## A search over the pressure for a target density of HfTi4Se10 (P-3m1)

Using GPAW at the PBE+D3(BJ) level, I search for the pressure that brings the density of HfTi4Se10 (P-3m1) to 6.245 g/cm³, with a tolerance of 0.030 g/cm³. Only the settings 0, 1.5, 3, 4.5 and 6 GPa could be computed, so the answer has to be chosen from among them.

At 0 GPa, the first calculation yields 6.059 g/cm³. At this point my result was too low. It is known that pressure raises the density, so the next setting I chose was 3 GPa, and it yielded 6.429 g/cm³. A linear estimate from the last two points gives about 1.5 GPa. I therefore run at 1.5 GPa, the nearest available setting, and get 6.260 g/cm³. The result agrees with 6.245 g/cm³ within the tolerance, which concluded the search. In total I made three runs.